Using PET-OMat-S in UPET, we searched for the share of Ni replaced by Pd at which NiPtSi2 (Pm) has a lattice parameter c of 11.858 Å, within 0.010 Å. Only 0, 25, 50, 75 and 100 % are available as settings for the runs.

A first calculation at 50 % yields 11.920 Å. Too high. The next run, at 75 %, shows which way to go: it gives 11.994 Å. From a straight line through the last two results, the target lies at about 29 %. At 25 %, the closest setting, the value is 11.863 Å. This lies within the tolerance, which ends the search after three runs.

All runs described above are collected in the following table, in order.

\begin{tabular}{lr}
\hline
share replaced (\%) & c (Å) \\
\hline
50 & 11.920 \\
75 & 11.994 \\
25 & 11.863 \\
\hline
\end{tabular}